The aim is to find the strain along [1-100] under uniaxial stress at which the transverse strain of NaAlO2 (R-3m) reaches -0.081 %, to within 0.020 %. Calculations with PET-OMat-S in UPET are used for this. Runs can be performed only at -1, -0.5, +0.5 and +1 %.

First run: 0.101 % at -0.5 %. The value so far is too high. Since a crystal that is stretched in one direction usually shrinks across it, the next setting is +1 %, which gives -0.191 %.

The straight line through the two most recent runs meets the target at about +0.43 %. At +0.5 %, the nearest setting, the result is -0.094 %. The result is close enough to the target, and no further runs are needed.

The complete set of runs, listed in the order performed, is as follows.

```
strain (%),transverse strain (%)
-0.5,0.101
1,-0.191
0.5,-0.094
```